Finding the biaxial strain in the (110) plane at which the density of GaP (zinc blende) is 4.238 g/cm³, within 0.010 g/cm³, took several PET-OMAD-S calculations in UPET, which I describe below. The settings open to us are -2, -1, 0, +1 and +2 %, and no other values can be run.

The first run, at 0 %, gave 4.158 g/cm³.

The value so far was too low, and since stretching a crystal usually lowers its density, the next setting had to lie on the side that corrects this. I chose −2 %, which gave 4.273 g/cm³.

A straight line through the last two runs reaches the target at about −1.4 %, and the nearest setting available is −1 %, which gave 4.216 g/cm³.

No setting reached the target in the end. −2 % and −1 % are neighbours among the available settings, and 4.238 g/cm³ lies between their results, yet neither result falls within the tolerance. The closer of the two is −1 %, with 4.216 g/cm³, and a straight line between them reaches the target at about −1.4 %.